Which of 11 crystals of space group Pm has a bulk modulus of 51.9 GPa, within 4.0 GPa? We calculate the bulk modulus with PET-MAD-S 1.6 in UPET 0.3.1, one candidate at a time. For each candidate, the volume per atom is already known from earlier calculations. The values are collected in the following table.

```
candidate     volume per atom (Å³)
ZrTiH2                        11.5
Pd8Si7Ge                      14.9
Ti4Pd3PtSi8                   14.6
ZrTiPt2Si4                    15.1
NaLaZn3CdP4                   20.4
Ga6Sb3As2P                    25.3
SiGe18Pb                      23.7
Al5InAs5P                     23.4
HfGe5N8                       13.1
Cd6TeSe3S2                    28.6
AlGaIn2SbAs3                  27.0
```

When choosing among crystals of space group Pm, it helps that a larger volume per atom has mostly gone with a lower bulk modulus in earlier results for such crystals. We let this guide the search. First up is SiGe18Pb. Its bulk modulus is 58.6 GPa. That is too high, so next we take a crystal with a larger volume per atom: Ga6Sb3As2P, whose volume per atom is 25.3 Å³. It gives 57.4 GPa. Too high. The next candidate should have a larger volume per atom, so we pick AlGaIn2SbAs3, with 27.0 Å³, and get 56.6 GPa. The result is above the target. We therefore move to a larger volume per atom and try Cd6TeSe3S2 (28.6 Å³), which gives 49.2 GPa. The search ends with Cd6TeSe3S2, whose result of 49.2 GPa meets the target of 51.9 GPa after four runs.